Setting the mean nearest-neighbour distance of CrI2 (P2_1) through the biaxial strain in the (010) plane

The question here is at which biaxial strain in the (010) plane the mean nearest-neighbour distance of CrI2 (P2_1) reaches 2.7580 Å, within 0.0020 Å. I answered it with r2SCAN+D3(BJ) calculations in VASP. Keep in mind that we can run it at 0, +1.5, +3 and +4.5 %, and at no other setting.

The first run, at +3 %, gave 2.7630 Å. Up to now the value is too high. It is known that stretching a crystal usually moves its atoms apart. Following that, the search moves on to 0 %, where the result is 2.7423 Å.

The results at 0 % and +3 % bracket the target, so the next run was at +1.5 %. It gave 2.7523 Å. Neither +1.5 % nor +3 % gives a result within the tolerance, although they are neighbouring settings and 2.7580 Å lies between their results. Of the two, +3 % comes closest, at 2.7630 Å. Drawing a straight line between the two results puts the target at about +2.3 %.